## Finding the pressure at which SnPbBi2O6 (R32) reaches a target density

We want to know at which pressure the density of SnPbBi2O6 (R32) comes to 8.70 g/cm³, allowing 0.04 g/cm³ either way. PBEsol calculations in VASP will tell us. The settings you can choose from are 0, 2.5, 5 and 7.5 GPa, and nothing in between can be run.

The first run, at 0 GPa, gives 8.41 g/cm³. So far the value is too low. Since pressure raises the density, the next run uses 5 GPa, which gives 8.92 g/cm³.

Fitting a straight line through the last two runs gives about 2.8 GPa for the target. The next run is therefore at 2.5 GPa, the nearest available setting, and gives 8.68 g/cm³. This lies within the tolerance of the target, so no further runs are needed.

All runs so far are summarised below, listed in the order in which they were made.

| pressure (GPa) | density (g/cm³) |
|---|---|
| 0 | 8.41 |
| 5 | 8.92 |
| 2.5 | 8.68 |